## Determination of the pressure at which MgAg (CsCl type) attains a target lattice parameter a

The question addressed was at which pressure the lattice parameter a of MgAg (CsCl type) attains 3.182 Å, within 0.008 Å. It was answered by SCAN calculations performed with VASP. The accessible settings are restricted to 0, 4, 8, 12 and 16 GPa, and no runs are possible at any other value.

The first run, at 0 GPa, gave 3.272 Å. A value that is too high has been obtained up to this point. Since pressure usually shortens the lattice parameters, the setting 8 GPa is selected next, and the result is 3.182 Å. The target of 3.182 Å is thus met within the tolerance, and the search is ended after two runs.